**Dependence of the uniaxial stress of Hf2TlC (P6_3/mmc) on strain along [0001] under uniaxial stress, with a search for a set value**

Calculations with PBEsol in Quantum ESPRESSO serve to establish the strain along [0001] under uniaxial stress at which Hf2TlC (P6_3/mmc) attains a uniaxial stress of -4.17 GPa, within 0.70 GPa. The available runs are restricted to the settings -3, -1.5, +1.5 and +3 %.

The initial run is made at +3 % and gives 6.33 GPa. It is known that more stretching needs more tensile stress. With the present value too high, the appropriate next setting is -1.5 %, and it gives -3.70 GPa. This meets the target within the tolerance, and the search is concluded.